## Biaxial strain in the (001) plane needed for a given strain normal to the plane of Au (fcc)

Which biaxial strain in the (001) plane gives Au (fcc) a strain normal to the plane of −2.017 %, within 0.300 %? Runs with r2SCAN in the unnamed code are used to find it. Runs are available only at -2, -1, +1 and +2 %.

The search starts at −2 %. The result is 3.373 %.

So far the result is too high. Because a crystal that is stretched in a plane usually gets thinner across it, the search moved to −1 %. That run gave 1.817 %.

A straight line through the last two results meets the target near +1.5 %. The run at +1 % gives −1.945 %.

With −1.945 % at +1 %, the search ends. It needed three runs.